We want to find the share of As replaced by P at which InAs (zinc blende) has a mean nearest-neighbour distance of 2.557 Å, allowing 0.004 Å either way. Each run is a calculation with PET-MAD-S 1.6 in UPET. Runs are available at 0, 25, 50, 75 and 100 % and at no other settings.

A first calculation at 0 % yields 2.643 Å. The value from the first run, made at the end of the range, is too high. The remaining settings all lie on one side, so 50 % comes next. It yields 2.586 Å.

A linear estimate from the last two runs points to about 75 %. The nearest setting available is 75 %, and there the result is 2.572 Å. Since the last step helped but fell short, the next run is at 100 %, further along. It gives 2.556 Å. This result is close enough to the target, so the search stops after four runs.

The runs described so far are summarised below, in the order in which they were done.

| share replaced (%) | mean nearest-neighbour distance (Å) |
|---|---|
| 0 | 2.643 |
| 50 | 2.586 |
| 75 | 2.572 |
| 100 | 2.556 |